We sought the biaxial strain in the (0001) plane at which the electronic permittivity of CdZnS2 (P3m1) reached 5.56 to within 0.01, using r2SCAN calculations in the unnamed code. The available runs covered -4.5, -3, -1.5 and 0 % and no other settings.

At 0 %, the first result was 5.49. With the first run at one end of the range and its value too low, the remaining settings all lay on one side. We ran -1.5 % next and obtained 5.51.

Following a straight line through the previous two runs to about -5.3 %, we ran at the nearest setting, -4.5 %, and obtained 5.64. From a straight line through the last two points, the target lay at about -2.7 %. The run at -3 %, the nearest setting, gave 5.56. This met the target of 5.56 within the tolerance after four runs in total.

For reference, the table gives every run in the order it was made.

| strain (%) | electronic relative permittivity |
|---|---|
| 0 | 5.49 |
| -1.5 | 5.51 |
| -4.5 | 5.64 |
| -3 | 5.56 |